The aim is to find the pressure at which Au (fcc) has a density of 19.19 g/cm³, within 0.04 g/cm³. Each run is a PBEsol calculation in SIESTA. Runs can only be done at 0, 2, 4 and 8 GPa.

A first run at 0 GPa gives 18.97 g/cm³. The current result is too low, and pressure raises the density. The search therefore continues with 2 GPa, which gives 19.17 g/cm³. This is within the tolerance. The search is complete.